**Adjustment of thickness of a film with (100) faces to reach a target mean nearest-neighbour distance in WP2 (C2/m)**

The search concerns WP2 (C2/m) and asks which thickness of a film with (100) faces brings its mean nearest-neighbour distance to 2.4042 Å, within 0.0010 Å. The answer is obtained from PBEsol calculations in GPAW. Calculations are available only at 3.7, 7.4, 11.1 and 14.8 Å.

The first run, at 7.4 Å, gives 2.4141 Å.

Since the result exceeds the target and the direction of the dependence is not yet known, a further run follows at 11.1 Å. The result there is 2.4041 Å. The value is thus close enough to the target of 2.4042 Å, and the search concludes.